We search 10 films that contain arsenic for one with an electron affinity of 4.273 eV within 0.030 eV, calculating the electron affinity with LDA in GPAW for one candidate at a time. We use crystal structures that were previously relaxed with PBE. The table below lists the band gap of each candidate from earlier calculations.

```
candidate,crystal structure,film,band gap (eV)
InAuAsCl(100),Pmn2_1,8.1 Å,0.54
Al2Ga3As3P2(100),Imm2,6.0 Å,0.40
GaInAsN(11-20),–,"7 Å, As at the surface",0.22
CuAgAs2S2(100),Pmn2_1,3.9 Å,0.27
In2SbAs(11-20),P3m1,6.8 Å,0.70
BeGeAsP(11-20),R3m,3.8 Å,1.13
InAs(110),zinc blende,4.4 Å,1.38
Ga3SbAs2(11-20),P3m1,10.4 Å,0.60
Ga4SbAsP2(11-20),–,"8 Å, As at the surface",1.18
Ga2In2AsPN2(11-20),–,"7 Å, P at the surface",0.21
```

Earlier results for films that contain arsenic show that those with a larger band gap mostly have a smaller electron affinity, and this trend guides the choice among the candidates.

Starting with CuAgAs2S2(100), we find an electron affinity of 4.921 eV. Since the result is too high, the next candidate has a larger band gap. For BeGeAsP(11-20) (1.13 eV), we obtain 4.638 eV. To bring the value down, we select InAs(110), whose band gap of 1.38 eV is larger, and obtain 3.940 eV. The straight line through the last two results meets the target at a band gap of about 1.26 eV, so Ga4SbAsP2(11-20), with 1.18 eV, comes next. It gives 4.203 eV. Search terminated without result. From the results so far and the search rule, the sought crystal should have a band gap between 1.13 eV and 1.18 eV. None of the untried candidates falls in this interval. Closest value obtained: 4.203 eV, for Ga4SbAsP2(11-20).